The aim is to find, among 15 crystals of space group P1, a crystal with a longitudinal speed of sound of 3.7 km/s within 0.2 km/s. Candidates are calculated one after another with PET-MAD-S 1.6 in UPET 0.3.1.

Earlier calculations give the volume per atom for every candidate, as shown in the table.

```json
[
  {"candidate": "Ga2InSb3As2P4", "volume per atom (Å³)": 24.8},
  {"candidate": "Si2Sn2Se7S", "volume per atom (Å³)": 28.6},
  {"candidate": "ZnCu2SiSe3S", "volume per atom (Å³)": 20.3},
  {"candidate": "Be2SiSnSb3As", "volume per atom (Å³)": 24.7},
  {"candidate": "Al7GaP4N4", "volume per atom (Å³)": 14.8},
  {"candidate": "Al2In4SbAs3P2", "volume per atom (Å³)": 26.5},
  {"candidate": "Ta2Nb2As3P", "volume per atom (Å³)": 17.1},
  {"candidate": "Si2Ge3SnN8", "volume per atom (Å³)": 11.3},
  {"candidate": "Y2Sc4AlGaN8", "volume per atom (Å³)": 11.7},
  {"candidate": "ZrHf3SiCN2", "volume per atom (Å³)": 14.1},
  {"candidate": "ZnAl2P2I2", "volume per atom (Å³)": 27.5},
  {"candidate": "Al2Ga4As3P3", "volume per atom (Å³)": 21.6},
  {"candidate": "Zn2Pb2SbAsP2", "volume per atom (Å³)": 26.6},
  {"candidate": "Al5InSbAs3P2", "volume per atom (Å³)": 24.0},
  {"candidate": "CdCu2GeS4", "volume per atom (Å³)": 19.8}
]
```

For crystals of space group P1, earlier results suggest that the volume per atom and the longitudinal speed of sound tend to move in opposite directions. Candidates with a larger volume per atom are therefore expected to have a lower longitudinal speed of sound. The first candidate is Al2In4SbAs3P2, and its longitudinal speed of sound comes out as 4.6 km/s. Too high. A larger volume per atom should help, so Si2Sn2Se7S (28.6 Å³) comes next and yields 3.0 km/s. A linear estimate based on the last two results points to a volume per atom of about 27.7 Å³, and ZnAl2P2I2, the nearest remaining candidate at 27.5 Å³, yields 3.6 km/s. This crystal is the one that was looked for, and the search ends here.